# The band gap of crystals of space group P2_1 that contain oxygen and the search for a target value

Here, 10 crystals of space group P2_1 that contain oxygen are candidates. One of them should have a band gap of 3.79 eV, within 0.20 eV. The candidates are calculated one by one with PBE, using GPAW 26.7.0.

The mean nearest-neighbour distance of each candidate is known from earlier calculations. The values are listed below.

```
candidate  mean nearest-neighbour distance (Å)
SiO2                                      1.63
TiSiO4                                    1.70
HfTiO4                                    2.00
HfWO4                                     2.07
Hf2S3O                                    2.30
ZrTiO4                                    1.99
CsAsH2O4                                  1.51
YTaO4                                     2.05
CsPH2O4                                   1.48
AlPO4                                     1.58
```

It has been found for crystals of space group P2_1 that contain oxygen that, where the mean nearest-neighbour distance is larger, the band gap is mostly smaller. This guides the search.

For HfTiO4, taken first, a band gap of 2.53 eV is found.

The result is too low. A smaller mean nearest-neighbour distance is therefore sought. TiSiO4 is chosen (1.70 Å), and it gives 3.65 eV.

With this crystal, the search is complete after two runs.